The task is to find which of 9 crystals of space group R3m has a shear modulus of 15 GPa, to within 1 GPa. Calculations with GFN1-xTB in tblite give the shear modulus of one candidate at a time. The table below collects the volume per atom of every candidate, taken from earlier calculations.

| candidate | volume per atom (Å³) |
|---|---|
| Ga5As2P3 | 23.0 |
| Al5As2P3 | 21.5 |
| Al3Ga2As3P2 | 22.2 |
| MgGa4CdO8 | 11.4 |
| Al3GaSbAs3 | 23.2 |
| Al2Ga2SbAs3 | 23.9 |
| Ge5Sn2C | 22.6 |
| B5As2P3 | 12.4 |
| SiGe3Sn6 | 29.5 |

Earlier results indicate that, within crystals of space group R3m, the shear modulus is mostly lower where the volume per atom is larger. This trend guides the selection. We begin with Ge5Sn2C and obtain 23 GPa. Too high, so we pick a crystal with a larger volume per atom. The choice is Al2Ga2SbAs3, at 23.9 Å³, which gives 26 GPa. For Al2Ga2SbAs3, the value moves the wrong way despite its volume per atom, which shows the limits of the rule of thumb. The search continues. To bring the result down, the next candidate is SiGe3Sn6, whose volume per atom of 29.5 Å³ is larger. It gives 15 GPa. With this result, the search has found the crystal it looks for.